The aim was to find the pressure at which LiGeBO4 (I-4) attained a basal-plane lattice thermal conductivity at 300 K of 18.9 W/(m K) within 0.2 W/(m K). Calculations were performed with PET-OMAD-S in UPET 0.3.1. Only the settings 0, 1.5, 3 and 6 GPa were available for the calculations.

At 1.5 GPa, the initial run resulted in 18.4 W/(m K). The result fell short of the target. Since one run could not indicate the direction, a further run followed at 6 GPa, which gave 20.8 W/(m K).

A linear estimate based on the last two runs gave about 2.4 GPa, and the next calculation was made at the nearest setting, 3 GPa. It gave 19.5 W/(m K). Although the target of 18.9 W/(m K) lay between the results for the neighbouring settings 1.5 GPa and 3 GPa, neither was within the tolerance, and the search therefore found no suitable setting. The best result was 18.4 W/(m K), for 1.5 GPa. Interpolating linearly between the two gave an estimate of about 2.2 GPa.